**Strain along [001] under uniaxial stress and the Fermi velocity of Al2CoRu (P4/mmm)**

For Al2CoRu (P4/mmm), the question was at which strain along [001] under uniaxial stress its Fermi velocity would equal 3.868 ×10⁵ m/s, within 0.030 ×10⁵ m/s. It was answered with PBE calculations run in CP2K. All crystal structures came from an earlier relaxation with PBEsol. No runs were possible at settings other than -3, -1.5, 0, +1.5 and +3 %.

A first run was made at 0 %, giving 3.957 ×10⁵ m/s. The result lay above the target, and a second point was needed to find the direction. At -1.5 % the value was 3.815 ×10⁵ m/s. Between the adjacent settings -1.5 % and 0 %, the result passed through 3.868 ×10⁵ m/s without either value landing within the tolerance. The recorded best was -1.5 %, with 3.815 ×10⁵ m/s. On a straight line between the two results, the target would be reached at about -0.9 %.